## Maximum zone-centre vibration frequency of Cd4Te2SeS (Pmm2) as a function of share of Cd replaced by Zn

For Cd4Te2SeS (Pmm2), which share of Cd replaced by Zn gives a maximum zone-centre vibration frequency of 256.1 cm⁻¹, within 1.0 cm⁻¹? Each run is a PBE calculation in VASP. The calculations can be done at 0, 25, 50, 75 and 100 % and at no other setting.

The search begins at 50 %, with a result of 254.2 cm⁻¹. A second run is needed to find the direction, since the value is too low. At 100 % it gives 264.6 cm⁻¹.

The target falls between the runs at 50 % and 100 %. Next: 75 %, with 256.7 cm⁻¹. The tolerance is met. The search stops here.